BaFe2AsP (I4mm): adjusting strain along [110] under uniaxial stress to obtain a required mean nearest-neighbour distance

This brief records a search for the strain along [110] under uniaxial stress that brings the mean nearest-neighbour distance of BaFe2AsP (I4mm) to 2.4688 Å, to within 0.0008 Å, using PET-OMat-S as implemented in UPET. Calculations are available only at the following settings: 0, +1.2, +2.4 and +3.6 %.

A first calculation is made at 0 %, with the result 2.4604 Å. At this stage the result is too low. It is known that stretching a crystal usually moves its atoms apart. The search therefore moves to +1.2 %, where the value is 2.4630 Å.

A linear estimate from the last two results places the target near +3.9 %. At +3.6 %, the closest setting available, the value is 2.4710 Å. From the last two runs, a linear estimate puts the target at approximately +2.9 %. The nearest setting that can be used is +2.4 %, which gives 2.4668 Å. The search ends without a suitable setting. Settings +2.4 % and +3.6 % are adjacent and bracket the target of 2.4688 Å, but both results fall outside the tolerance. Of the two, +2.4 % comes closest, at 2.4668 Å. A straight line between them would meet the target near +3.0 %.

Table of all runs, listed in the order of execution:

| strain (%) | mean nearest-neighbour distance (Å) |
|---|---|
| 0 | 2.4604 |
| 1.2 | 2.4630 |
| 3.6 | 2.4710 |
| 2.4 | 2.4668 |